We want the mean nearest-neighbour distance of Mg2PtSn (P6_3/mmc) to equal 2.712 Å, within 0.001 Å. The setting we vary is the thickness of a film with (0001) faces. Each run is a PBEsol calculation in the unnamed plane-wave code. Keep in mind that only a few settings are available. They are 4.2, 8.4, 12.6 and 16.9 Å.

We begin at 16.9 Å. The first run gives 2.707 Å. A result that is too low at the outermost setting leaves only one direction open. The subsequent run therefore used 12.6 Å, for which the value was 2.709 Å.

We moved in the right direction, but not far enough. The next run is further on, at 8.4 Å. It gives 2.712 Å. That is what we wanted. The target of 2.712 Å is reached within the tolerance, and the search ends after three runs.